Locating a wanted band gap among crystals of space group Imm2

Which of 11 crystals of space group Imm2 reaches a band gap of 2.15 eV, within 0.10 eV? To answer this, the band gap is calculated with HSE06 in VASP 6.6.1, one candidate after another. The crystal structures used in these calculations had previously been relaxed with r2SCAN.

The table below lists the candidates together with their mean atomic mass, which is already known.

```
candidate	mean atomic mass (u)
Ga5Sb3P2	77.58
Ga2Te3	104.45
GaIn2Sb2As	102.97
LuScAlN3	48.15
Sc3AlInN5	34.67
In4Cu4Se7S	81.15
Al2Se2S	48.79
Ga2BAs2P	55.18
Zn7SeS6	52.07
Al4GaSb5	78.65
Ti2SiGeO8	27.04
```

For crystals of space group Imm2, earlier results indicate that a higher mean atomic mass mostly comes with a smaller band gap. This relation is used to direct the search. The first crystal calculated is Zn7SeS6, which gives 3.01 eV. The result lies above the target, so the next candidate should have a higher mean atomic mass. This is Ga5Sb3P2, whose mean atomic mass is 77.58 u, and it yields 0.92 eV. Drawing a straight line through the two most recent results places the target near a mean atomic mass of 62.57 u, so Ga2BAs2P, the closest of those left at 55.18 u, is calculated next and yields 1.07 eV. Across the three runs carried out, no crystal met the requirement. The guiding rule and the values already obtained indicate that the desired mean atomic mass should lie between 52.07 u and 55.18 u, and because none of the untried candidates falls inside these bounds, the search was brought to an end. The nearest value was found for Zn7SeS6, namely 3.01 eV.